Matching a prescribed elastic constant C11 within a set of crystals of space group R3m

This section seeks, among 10 crystals of space group R3m, one whose elastic constant C11 is 291.94 GPa within 10.00 GPa. Each candidate is calculated in turn with SevenNet-l3i5 in SevenNet 0.13.0. From earlier calculations, the volume per atom is available for every candidate. These values appear in the table that follows.

| candidate | volume per atom (Å³) |
|---|---|
| GaHgSbS | 28.594 |
| TaNbCo9Mo | 11.916 |
| CoCu2Pt | 12.729 |
| Zn4PbTe2Se3 | 28.459 |
| SiPbC2 | 14.068 |
| Lu2YAlN4 | 12.532 |
| Al2NiCu2 | 12.783 |
| Al8SbAs3P4 | 22.822 |
| ZrHfSiC | 16.024 |
| CoPtSeO | 14.226 |

As earlier results for crystals of space group R3m show, those with a larger volume per atom tend to have a lower elastic constant C11, which serves as a guide in choosing candidates.

Starting with GaHgSbS, the calculation gives 56.16 GPa. The result is too low, so the next candidate should have a smaller volume per atom: CoPtSeO, at 14.226 Å³, which gives 70.73 GPa. Too low a result points to a smaller volume per atom, and TaNbCo9Mo, at 11.916 Å³, is calculated next, yielding 323.21 GPa. From a straight line through the last two points, a volume per atom of about 12.202 Å³ should meet the target. The nearest candidate left is Lu2YAlN4, at 12.532 Å³, giving 298.40 GPa. Since the result is close enough to the target of 291.94 GPa, this is the crystal sought, found after four runs.